We want to find, among 10 crystals of space group Immm, one whose longitudinal speed of sound is 6.7 km/s to within 0.1 km/s. Each candidate is calculated in turn with HSE06 in the unnamed code.

From previous calculations we already know the volume per atom of each candidate. These values are listed here.

| candidate | volume per atom (Å³) |
|---|---|
| Y2TaAs3O | 21.14 |
| Y2TaP3O | 19.68 |
| Hf3TiO8 | 12.00 |
| Nb2NiSi2 | 14.01 |
| La2TaN3O | 14.72 |
| HfTi2C3 | 10.86 |
| Nb2PtSi2 | 15.14 |
| VMo3 | 14.77 |
| Nb2CoSi2 | 13.85 |
| Ti2VC3 | 9.49 |

For crystals of space group Immm, earlier results suggest that the volume per atom and the longitudinal speed of sound mostly move in opposite directions, so those with a larger volume per atom tend to have a lower longitudinal speed of sound. This guides the choice.

For Nb2NiSi2, the first candidate, the calculation yields 7.5 km/s. That is too high, so a crystal with a larger volume per atom is next: Nb2PtSi2, whose volume per atom is 15.14 Å³. It gives 6.3 km/s. From a straight line through the previous two points, the target should correspond to a volume per atom near 14.76 Å³. VMo3, with 14.77 Å³, is the closest candidate left and comes out at 6.7 km/s. This is the crystal we were looking for, so the search ends here, after three runs.